The task in this exercise is to find the pressure that brings the lattice parameter a of Rb6BiAs (P4/mmm) to 5.72 Å, to within 0.02 Å, using PBE as implemented in Quantum ESPRESSO 7.5. Calculations are available only at the following settings: 0, 1.5, 3, 4.5 and 6 GPa.

The first run, at 6 GPa, gives 5.66 Å.

Physics tells us that pressure usually shortens the lattice parameters. With the current value too low, the search moves to 3 GPa, which gives 5.87 Å.

A straight line through the last two runs reaches the target at about 5.1 GPa. The nearest available setting is 4.5 GPa, which gives 5.76 Å.

No setting meets the target of 5.72 Å. Its value falls between the results for 4.5 GPa and 6 GPa, which are neighbours, but both miss it. Of the two, 4.5 GPa comes closest at 5.76 Å, and linear interpolation places the target at about 5.1 GPa.